Crystals that contain phosphorus: search by minimum direct gap

Target: minimum direct gap = 1.771 eV ± 0.050 eV. Candidates: 9 crystals that contain phosphorus. Method: r2SCAN+D3(BJ) in the unnamed code, one candidate per run.

The table lists the formation energy of each candidate as obtained in earlier calculations.

| candidate | structure | formation energy (eV/atom) |
|---|---|---|
| GaInP2 | P3m1 | −0.394 |
| Ga5AsP4 | Imm2 | −0.504 |
| K4CdAsP | R3m | −0.508 |
| In2AsP | P-4m2 | −0.360 |
| As3PSe6 | Pm | −0.070 |
| ZrTiP2Cl2 | Pm | −1.257 |
| Ga7As6P | R3 | −0.456 |
| Cu2WP2Cl2 | Fmm2 | −0.165 |
| Ag5PS4I2 | Amm2 | −0.333 |

Rule from earlier results, limited to crystals that contain phosphorus: a higher formation energy mostly goes with a smaller minimum direct gap. This rule guides the choice.

Run 1: GaInP2, 1.095 eV. The value is below the target, which calls for a lower formation energy. K4CdAsP, at −0.508 eV/atom, gives 1.210 eV. The result falls short of the target. The next candidate has a lower formation energy: ZrTiP2Cl2 (−1.257 eV/atom), giving 1.805 eV. This is the crystal sought. The search is complete after three runs.